This search looks for the biaxial strain in the (110) plane at which BaZrO3 (cubic perovskite) has a minimum direct gap of 4.960 eV, within 0.020 eV. Each run uses HSE06@PBE in GPAW. The input structures had been relaxed with PBE. Runs are available only at 0, +0.8, +1.6 and +2.4 %.

The first setting is 0 %. It gives 5.256 eV. The starting setting was the most extreme one available. Its value exceeded the target. Settings on the far side do not exist, so the search moved the other way. With +1.6 %, the value is 5.052 eV. The last two runs, joined by a straight line, point to about +2.32 %. The next run is at +2.4 %, the nearest setting. It gives 4.947 eV. This is within the tolerance of the target, so the search stops.

The following table gives every run from the text above. The rows follow the order of the runs.

| strain (%) | minimum direct gap (eV) |
|---|---|
| 0 | 5.256 |
| 1.6 | 5.052 |
| 2.4 | 4.947 |